### Search of crystals of two elements for a given band gap

Which of 12 crystals of two elements has a band gap of 3.71 eV, within 0.10 eV? Candidates are calculated one by one with RPBE in the unnamed code.

Mean atomic mass, already available, per candidate:

```
candidate     structure  mean atomic mass (u)
Li2S       antifluorite                 15.31
Sb2Te3      tetradymite                125.26
SiS2               Ibam                 30.74
ZrC           rock salt                 51.62
YbH3              Fm-3m                 44.02
CdTe        zinc blende                120.00
HgS         zinc blende                116.33
CdS         zinc blende                 72.23
TaS2          CdI2 type                 81.69
BeO            wurtzite                 12.51
ZnF2             rutile                 34.46
ZnTe        zinc blende                 96.49
```

For crystals of two elements, a higher mean atomic mass has mostly gone with a smaller band gap in earlier results. That trend steers the selection.

Starting with HgS, the band gap comes out as 0.00 eV. The result is below target, so ZrC, with a lower mean atomic mass of 51.62 u, is next. It gives 0.00 eV. This lies below the target. A crystal with a lower mean atomic mass is tried next: BeO, at 12.51 u. The result is 7.70 eV. From a linear estimate, the target lies at a mean atomic mass of about 32.78 u. ZnF2 has 34.46 u and yields 3.75 eV. This crystal is the one the search was looking for.